We wanted to find the pressure at which MgHgS2 (P-4m2) had a density of 5.421 g/cm³, give or take 0.020 g/cm³. For that we ran LDA in CP2K. Only the settings 0, 1, 2 and 4 GPa are admissible for the calculations.

Our first try was at 0 GPa, which came out at 5.103 g/cm³.

Since pressure raises the density, and our value was too low, we went to 1 GPa next. It came out at 5.186 g/cm³.

We drew a straight line through the last two points, which hit the target near 3.8 GPa. We ran at 4 GPa, the closest setting we had, and got 5.416 g/cm³.

That fell inside the tolerance, and we were done after three runs.